Among 10 crystals of space group Pm-3m, the aim is one with an electronic permittivity of 3.139, within 0.070. Candidates are calculated one after another with PBE in VASP 6.6.1. Previous calculations provide the band gap for all candidates, as follows:

```
candidate  band gap (eV)
Li4I3Cl              4.3
RbNa3H4              2.6
CaMg3F8              6.1
Sr3CdF8              4.7
K8Se3S               2.1
Mg3CdF8              4.6
NaLi3Br4             4.6
Na3LiF4              6.4
Ca3PCl3              1.8
CsK3Cl4              4.6
```

The choice of candidates rests on earlier results for crystals of space group Pm-3m: those with a larger band gap mostly have a lower electronic permittivity. First candidate: Mg3CdF8, giving 2.277. Since the value is too low, the next choice is RbNa3H4, whose band gap is smaller at 2.6 eV. The result is 3.123. This is the crystal in question. The search is finished after two runs.